# A step-by-step search among point defects in crystals that contain gold for a target change in volume per atom

Our task is to find a crystal. It should have a change in volume per atom of -2.96 %, within 0.20 %. The candidates are 11 point defects in crystals that contain gold, and we calculate them one by one with LDA in VASP.

Before we start, let us look at what is known. Earlier calculations provide the distance to the site's neighbours of each candidate. The table lists them.

```
candidate,crystal structure,defect,mean distance to neighbours (Å)
AuPd,R-3m,"Zn-doped, cell of 32 atoms",2.7504
Hf2Al3Au,R-3m,25% Zr,3.0957
TiAu,P4/nmm,25% Ag,2.9411
CsRb3Au4,P4/mmm,6.25% Cd,3.7307
AgAuF4,I4/mcm,12.5% O,1.9215
AuSn,NiAs type,"Bi-doped, cell of 32 atoms",2.9226
Ag2Au2PdSb,P-4m2,12.5% Cd,2.8017
LaAuSb2,P4/nmm,25% Y,3.2528
Ba2AgAuBi2,P-6m2,"Pb-doped, cell of 24 atoms",3.0112
NiCu2Au,P2/m,25% Li,2.5414
TiAu4,I4/m,25% Ta,2.8358
```

Here is a useful pattern from earlier results. Among point defects in crystals that contain gold, the change in volume per atom is mostly larger when the distance to the site's neighbours is larger. This guides the search.

Our first choice is Pb-doped Ba2AgAuBi2. For it we obtain 2.40 %.

This result is too high. So we pick a crystal with a smaller distance to the site's neighbours. We choose AgAuF4 with 12.5% O, whose distance to the site's neighbours is 1.9215 Å. It gives -2.83 %.

Here we have found the crystal we were looking for. No more candidates need checking.